### RbScO2 (P6_3/mmc): the biaxial strain in the (0001) plane that gives the wanted effective electron mass

For RbScO2 (P6_3/mmc), the biaxial strain in the (0001) plane giving an effective electron mass of 0.62 mₑ (within 0.01 mₑ) is determined by a series of PBE runs in VASP. Calculations are available for -4.5, -3, -1.5 and 0 % only.

The first calculation, at 0 %, results in 0.70 mₑ.

Since the value at the extreme setting was already too high, the search is limited to the settings on one side. −1.5 % is tried next and gives 0.65 mₑ.

Linear estimation from the last two results gives about −2.4 %. At −3 %, the nearest setting available, 0.62 mₑ is obtained.

The target of 0.62 mₑ is met within the tolerance, and the search is stopped.